The task in this exercise is to find the share of Sn replaced by Ge that brings the density of Sn2Sb (P2) to 6.91 g/cm³, to within 0.02 g/cm³, using PET-OMAD-S as implemented in UPET 0.3.1. Calculations are available only at the following settings: 0, 12.5, 62.5, 87.5 and 100 %.

We begin at 0 % and obtain 7.29 g/cm³. Here the first result is too high, and it came from an extreme setting. That leaves settings on one side only. Taking 12.5 % next, we obtain 7.24 g/cm³. Fitting a straight line to the last two results puts the target at roughly 95 %. Running at 100 %, the nearest setting, gives 6.86 g/cm³. Next, a straight line through the two latest points suggests about 88 %. The nearest available choice, 87.5 %, yields 6.92 g/cm³. That value lies close enough to the target of 6.91 g/cm³, and the search stops after four runs.